LDA calculations in CP2K 2026.2, done one candidate at a time, are used to find which of 8 films that contain sulfur has an electron affinity within 0.050 eV of 4.712 eV. Before these calculations, all structures were relaxed with a different method, HSE06.

The band gap of each candidate is known from earlier calculations and is listed in the table below.

| candidate | crystal structure | film | band gap (eV) |
|---|---|---|---|
| Zn2Cd3Te3S2(11-20) | R3m | 4.3 Å | 2.236 |
| Cd3Hg2SeS4(100) | I-4m2 | 6.3 Å | 0.977 |
| Ag2SnSeS2(100) | Cmc2_1 | 12.2 Å | 0.805 |
| Bi2SO2(100) | Pnnm | 7.6 Å | 1.488 |
| Zn3HgS4(11-20) | P3m1 | 7.7 Å | 1.812 |
| YS2(010) | C2/m | 6.4 Å | 1.422 |
| AlAgHg2S4(100) | I-42m | 11.5 Å | 1.103 |
| Mg2CdSeS2(100) | Cmc2_1 | 6.2 Å | 2.486 |

Among films that contain sulfur, a larger band gap has mostly gone with a smaller electron affinity in earlier results. This guides which candidate to try next.

Starting with Cd3Hg2SeS4(100), we obtain 4.588 eV.

The result lies below the target, so we pick Ag2SnSeS2(100), whose band gap of 0.805 eV is smaller. Its result is 4.719 eV.

With this result inside the tolerance, the search stops here, after two runs.